**Identifying a crystal among films that contain hafnium with a required density of states near the Fermi level**

The aim is to find, among 10 films that contain hafnium, a crystal whose density of states near the Fermi level is 0.449 states/eV per atom to within 0.020 states/eV per atom. Candidates are calculated one after another using PBE in the unnamed code. The mean nearest-neighbour distance of each candidate is known from earlier calculations and is listed below.

```
candidate        crystal structure                     film  mean nearest-neighbour distance (Å)
HfWN2(11-20)                 P-6m2                    8.8 Å                                2.128
Hf3TiC2N2(110)                P4mm                    4.5 Å                                2.154
HfCoNiSi2(100)               I-4m2                    5.6 Å                                2.336
ZrHfSi2(100)                P2_1/m                   15.9 Å                                2.613
ZrHf2NbSi4(010)                  –  11 Å, Nb at the surface                                2.559
HfVWC3(11-20)                 P3m1                    7.8 Å                                2.050
HfC(001)                 rock salt                    9.3 Å                                2.276
ZrHfCrN3(110)                 I4mm                    9.0 Å                                2.119
HfNbAl6(010)                  C2/m                    3.9 Å                                2.665
HfAl(11-20)                WC type                    9.2 Å                                2.852
```

The selection is guided by a trend seen in earlier results for films that contain hafnium: those with a larger mean nearest-neighbour distance tend to have a higher density of states near the Fermi level.

Calculation begins with ZrHf2NbSi4(010), which gives 0.671 states/eV per atom.

Being too high, the last result points to a smaller mean nearest-neighbour distance. HfCoNiSi2(100), with 2.336 Å, is calculated next and gives 0.940 states/eV per atom.

The value for HfCoNiSi2(100) runs counter to the rule of thumb, moving away from the target. Mean nearest-neighbour distance is therefore not the sole guide, and further candidates are considered. Since the value exceeds the target, the next candidate has a smaller mean nearest-neighbour distance. This is HfVWC3(11-20) (2.050 Å), which yields 0.447 states/eV per atom.

This candidate satisfies the target within the tolerance, which completes the search after three runs.